The aim was to find the uniaxial strain along z at which the energy above the undeformed crystal of AgInTe2 (chalcopyrite) reached 1.3 meV/atom, within 0.2 meV/atom. This was determined by calculations with PBE in the unnamed code. No settings other than -3, -2.25, -1.5 and -0.75 % could be used for the runs.

The initial setting was -2.25 %, for which 2.7 meV/atom was obtained.
The current value was too high, and because the energy rises as the crystal is deformed further, the search turned to the side this implied. At -1.5 % the result was 1.2 meV/atom.
This met the target of 1.3 meV/atom within the tolerance, and no further runs were made.